**Adjusting share of Sc replaced by Ga to reach a given lattice parameter c in Sc2GeO5 (C2/c)**

At which share of Sc replaced by Ga does Sc2GeO5 (C2/c) have a lattice parameter c of 10.4737 Å, within 0.0200 Å? This is determined with PBEsol calculations in the unnamed plane-wave code. The answer must come from runs at 0, 33.3, 41.7 and 100 %, since these are the only settings that can be computed.

The search begins at 100 %, with a result of 10.1301 Å.

The opening run at the end of the available range fell short of the target. With one side excluded, 41.7 % is tried next. It gives 10.4697 Å. This is close enough to 10.4737 Å. The search is complete.